This search looks for the biaxial strain in the (0001) plane at which the mean nearest-neighbour distance of AlAgS2 (P3m1) comes to 2.3794 Å, within 0.0030 Å. Each run uses PBEsol in the unnamed plane-wave code. Only the values -3, -1.5, 0, +1.5 and +3 % can be sampled in the calculations.

The first run, at 0 %, gives 2.3974 Å. The value so far is too high. We know that stretching a crystal usually moves its atoms apart. The next run therefore used −1.5 %. It gave 2.3840 Å. The value moved toward the target but did not reach it. The next run goes further, to −3 %. It gives 2.3709 Å. None of the available settings fits. The target of 2.3794 Å lies between the results of the neighbouring settings −3 % and −1.5 %. Neither is close enough. The best is −1.5 %, which gives 2.3840 Å. By a straight line, the target would be reached at about −2.0 %.

The following table gives all runs above, in the sequence in which they were made.

```
strain (%)  mean nearest-neighbour distance (Å)
0                                        2.3974
−1.5                                     2.3840
−3                                       2.3709
```